At which pressure does the volume per atom of ZnTe (wurtzite) reach 25.8 Å³, within 0.1 Å³? To answer this I ran calculations with LDA in GPAW 26.7.0. As it stands, we can compute results at 0, 2, 4 and 6 GPa and at no other settings.

I began at 0 GPa, which gave 26.6 Å³. It is known that pressure lowers the volume per atom. As the value was too high, the next run used 4 GPa, and the result was 25.1 Å³. Drawing a straight line through the last two results, one arrives at about 2.1 GPa. The closest setting available is 2 GPa, and it gave 25.8 Å³. As this is within the tolerance, no further runs were needed. The search took three runs in total.

For completeness, the table below gives every run, in the order in which it was carried out.

```
pressure (GPa)  volume per atom (Å³)
0                               26.6
4                               25.1
2                               25.8
```